Using r2SCAN in VASP, we calculate the mean nearest-neighbour distance of Rh (fcc) at several settings of the pressure, looking for the one that gives 2.661 Å within 0.002 Å. Runs are available at 0, 5, 10 and 15 GPa and at no other settings.

To begin, we try 0 GPa. The result is 2.690 Å. The value so far is too high. We know that pressure usually brings the atoms closer together, so the next setting to try is 5 GPa. It gives 2.675 Å. A linear estimate from the last two runs points to about 9.7 GPa. The nearest setting available is 10 GPa, and there the result is 2.661 Å. This is within the tolerance of the target, so the search ends here after three runs.